Calculations with PBEsol in CP2K are used to find the pressure at which the lattice parameter a of BaIBr (half-Heusler) equals 7.83 Å within 0.03 Å. Runs are restricted to 0, 2, 4 and 8 GPa, and the search is confined to these settings.

The search begins at 0 GPa, with a result of 8.02 Å. It is known that pressure usually shortens the lattice parameters. Because the current value is too high, the next run used 2 GPa and obtained 7.83 Å. This is within the tolerance. The search is complete after two runs.